# A search over films with (10-10) faces for a given ionisation energy

The task is to find, among 8 films with (10-10) faces, a crystal with an ionisation energy of 9.4 eV, within 0.1 eV. Candidates are calculated one after another with HSE06 in the unnamed plane-wave code. The calculations use structures that had previously been relaxed with r2SCAN.

The table below lists the band gap of every candidate, taken from earlier calculations.

```
candidate          crystal structure             film  band gap (eV)
ThNa2F6(10-10)                 P-62m           10.4 Å           8.56
In6SbAs2P3(10-10)               P31m            6.5 Å           1.51
Ge(10-10)                   P6_3/mmc  6.9 Å, H-capped           1.68
GaIn5N6(10-10)                  P31m            5.2 Å           1.16
CdCN2(10-10)                    R-3m            6.1 Å           1.61
AlP(10-10)                  wurtzite           16.7 Å           2.53
Sc2InN3(10-10)                 P-3m1            8.4 Å           0.79
MoBiF6(10-10)                    R-3            4.9 Å           3.16
```

The choice is guided by earlier results for films with (10-10) faces, which show that those with a larger band gap mostly have a higher ionisation energy.

1. The first candidate is MoBiF6(10-10), and its ionisation energy comes out as 6.3 eV.
2. The result falls short of the target. The next candidate therefore has a larger band gap: ThNa2F6(10-10) (8.56 eV), which gives 9.4 eV.

Since this is within the tolerance, this crystal is the one that was looked for.